For LiGaTe2 (I-42d), we look for the pressure at which the band gap equals 2.391 eV to within 0.005 eV. Each run uses HSE06@PBE in GPAW. Structures used here come from earlier relaxations with PBEsol. Calculations can be done at 0, 0.5, 1 and 2 GPa only, which sets the resolution of the answer.

The search begins at 1 GPa, which gives 2.344 eV. The first value is too low, and one point gives no direction. The run at 0 GPa returns 2.392 eV. With this, the target is met and the search is complete.